# Strain along [0001] under uniaxial stress required for a given mean nearest-neighbour distance in WMoN2 (P3m1)

The strain along [0001] under uniaxial stress at which WMoN2 (P3m1) attains a mean nearest-neighbour distance of 2.024 Å, within 0.002 Å, is sought through calculations with MACE-MPA-0 in MACE. The computed data cover only the settings 0, +0.75, +1.5 and +2.25 %.

Initially, at 0 %, the value is 1.979 Å. It is known that stretching a crystal usually moves its atoms apart. As the value obtained so far is too low, +0.75 % is chosen next and yields 1.992 Å.

By a straight line through the two latest runs, the target lies at about +2.60 %, so +2.25 % is next, giving 2.023 Å. The target of 2.024 Å is thus met within the tolerance.